11 crystals of space group P3m1 are candidates. Target Fermi velocity: 2.744 ×10⁵ m/s, within 0.100 ×10⁵ m/s. Each is calculated in turn with HSE06 in the unnamed code.

The volume per atom of each candidate is known from earlier calculations.

```
candidate  volume per atom (Å³)
NiTeSe                    20.53
ZrCuN2                    11.95
PtTeSe                    23.20
NiAuPdSn                  18.13
AlWN2                     10.96
NbAlN2                    11.86
TaWN2                     12.30
PdTeSe                    21.92
WMoN2                     11.54
NiAuSnSb                  19.73
HfCuN2                    11.82
```

In earlier results for crystals of space group P3m1, the Fermi velocity is mostly higher when the volume per atom is larger. This is used to pick candidates.

Start with NiAuPdSn. Its Fermi velocity is 6.293 ×10⁵ m/s. To bring the result down, WMoN2 was tried, having a smaller volume per atom of 11.54 Å³. It gives 4.087 ×10⁵ m/s. The result is too high, so AlWN2 follows, its volume per atom smaller at 10.96 Å³. Result 2.795 ×10⁵ m/s. This crystal lies within tolerance of the target, and the search is complete.